Using SevenNet with SevenNet-l3i5, we search for the biaxial strain in the (100) plane that brings the volume per atom of Ta3NbN4O4 (Cm) to 13.72 Å³ within 0.02 Å³. No setting other than -3, -2, -1 and 0 % can be sampled.

A first calculation at 0 % returns 13.84 Å³. The value obtained so far is too high. It is known that stretching a crystal usually gives it more volume, so the search moves to -1 % and obtains 13.71 Å³. This value falls inside the tolerance, which concludes the search.